The aim is to identify one of 11 crystals of space group P4/mmm with a maximum zone-centre phonon frequency without LO shift of 186.99 cm⁻¹, accurate to 20.00 cm⁻¹, and PET-MAD-S 1.6 calculations in UPET are carried out candidate by candidate.

The mean nearest-neighbour distance of each candidate is known from earlier calculations and is listed in the following table.

```
candidate  mean nearest-neighbour distance (Å)
CsAgF2                                   2.744
Nb2RuMo                                  2.758
Cu2ClF                                   2.255
TaO2F                                    1.955
GePbB12                                  1.869
Ca2SnPCl3                                2.803
BaZrIn6                                  3.220
RbMg2TlF6                                2.199
KWN2F                                    2.163
Zr3TiN4                                  2.204
SrTi2PbO6                                2.119
```

The choice of candidates was guided by earlier results for crystals of space group P4/mmm, in which a larger mean nearest-neighbour distance is mostly accompanied by a lower maximum zone-centre phonon frequency without LO shift.

The first candidate is RbMg2TlF6, whose maximum zone-centre phonon frequency without LO shift comes out as 434.52 cm⁻¹.

The value lies above the target, which points to a candidate whose mean nearest-neighbour distance is larger. For CsAgF2, with 2.744 Å, the result is 290.11 cm⁻¹.

Joining the last two results by a straight line suggests a mean nearest-neighbour distance near 3.133 Å. The nearest remaining candidate is BaZrIn6, with 3.220 Å, for which the result is 149.38 cm⁻¹.

The value lies below the target, which points to a candidate whose mean nearest-neighbour distance is smaller. For Ca2SnPCl3, with 2.803 Å, the result is 261.78 cm⁻¹.

Taken together, the results obtained so far and the rule that guided the search place the desired crystal at a mean nearest-neighbour distance between 2.803 Å and 3.220 Å, yet none of the untried candidates falls within that window. The closest value came from BaZrIn6, at 149.38 cm⁻¹.